**Tuning the mean nearest-neighbour distance of Ni3PtSi4 (Pm) by pressure**

We look for the pressure that brings the mean nearest-neighbour distance of Ni3PtSi4 (Pm) to 2.3151 Å, to within 0.0010 Å, with PBE calculations run in GPAW 26.7.0. Runs can be done only at 0, 2.5, 5 and 7.5 GPa.

At 0 GPa, the first result is 2.3239 Å. The current result is too high. Because pressure usually brings the atoms closer together, the step goes to 5 GPa. It gives 2.3070 Å.

A linear estimate based on the last two runs gives about 2.6 GPa. The closest setting available is 2.5 GPa, with 2.3153 Å. The result is close enough to 2.3151 Å, and the search ends here.